### Target volume per atom of SiO2 (C2/c): determination of the required strain along [100] under uniaxial stress

The strain along [100] under uniaxial stress at which the volume per atom of SiO2 (C2/c) reaches 13.974 Å³ within 0.009 Å³ is sought. It is determined by non-SCC DFTB calculations with DFTB+ 25.1. Calculations can be carried out only at -2.25, -1.5, -0.75 and 0 %.

Starting at 0 %, the result is 13.900 Å³. With the end of the range already tried and found too low, the remaining settings all lay on one side. Of these, -1.5 % was chosen next. It gave 13.945 Å³. A linear estimate from the last two runs puts the target near -2.47 %. At -2.25 %, the closest setting available, 13.991 Å³ is obtained. The search ends without a match. The results for -2.25 % and -1.5 %, which are adjacent settings, bracket 13.974 Å³, yet both fall outside the tolerance. -2.25 % comes closest, at 13.991 Å³. Linear interpolation places the target at roughly -1.97 %.